## The share of Ge replaced by Si required for a target transverse speed of sound in Li9Ge4 (P6_3/mmc)

We sought the share of Ge replaced by Si at which the transverse speed of sound of Li9Ge4 (P6_3/mmc) reaches 3.389 km/s within 0.050 km/s, using PET-OMat-S calculations in UPET. Calculations are available only at the following settings: 37.5, 62.5, 87.5 and 100 %.

An initial calculation at 62.5 % yields 3.712 km/s.
The result is too high. Because one run does not reveal the trend, a further calculation at 87.5 % was carried out, giving 4.153 km/s.
Drawing a straight line through the two most recent runs gives an estimate of about 44 %. The nearest setting available is 37.5 %, which yields 3.389 km/s.
This lies within the tolerance of the target value, and the search therefore stops here.

The calculations described above are listed in the following table in the order in which they were performed.

| share replaced (%) | transverse speed of sound (km/s) |
|---|---|
| 62.5 | 3.712 |
| 87.5 | 4.153 |
| 37.5 | 3.389 |